Searching sulfur-doped crystals for a target change in volume per atom

The task is to find, among 13 sulfur-doped crystals, a crystal whose change in volume per atom is 2.47 % within 0.20 %. Each candidate is calculated in turn with r2SCAN, using the unnamed plane-wave code. The distance to the site's neighbours of every candidate is already known from earlier calculations. The table lists these values.

| candidate | crystal structure | defect | mean distance to neighbours (Å) |
|---|---|---|---|
| AlGa3P2N2 | Cm | S-doped, cell of 32 atoms | 2.395 |
| Mg2AlAgTe4 | I-42m | S-doped, cell of 40 atoms | 2.490 |
| Ba2LaNbO6 | C2/m | S-doped, cell of 40 atoms | 2.492 |
| Ti4C3N | Pm-3m | S-doped, cell of 32 atoms | 2.325 |
| Ti5Se4 | I4/m | S-doped, cell of 27 atoms | 2.510 |
| K4PCl | R-3m | S-doped, cell of 24 atoms | 3.251 |
| Ta4NbC4 | I4/m | S-doped, cell of 36 atoms | 2.421 |
| In2Ge2O7 | Fd-3m | S-doped, cell of 44 atoms | 2.241 |
| Si5GeN8 | Pm | S-doped, cell of 28 atoms | 2.156 |
| RbSn2AsBr2 | P-6m2 | S-doped, cell of 24 atoms | 3.243 |
| Ba3TiTa2O9 | P-3m1 | S-doped, cell of 45 atoms | 2.338 |
| B3P2N | Cmc2_1 | S-doped, cell of 48 atoms | 1.897 |
| BaAl2O4 | P6_322 | S-doped, cell of 42 atoms | 2.238 |

Earlier results for sulfur-doped crystals show that those with a larger distance to the site's neighbours mostly have a smaller change in volume per atom. This guides the choice of the next candidate.

First comes S-doped K4PCl, whose change in volume per atom is 0.53 %. Below the target: the next choice is S-doped RbSn2AsBr2, with a smaller distance to the site's neighbours of 3.243 Å, giving −1.01 %. The step to S-doped RbSn2AsBr2 went the wrong way, contrary to the rule of thumb. The distance to the site's neighbours is only part of the picture. Since the result is too low, the next candidate has a smaller distance to the site's neighbours. This is S-doped Ti5Se4, at 2.510 Å, and it gives −0.78 %. This is too low, so the next candidate has a smaller distance to the site's neighbours: S-doped B3P2N, at 1.897 Å. It gives 2.45 %. That meets the tolerance. The search ends here after four runs.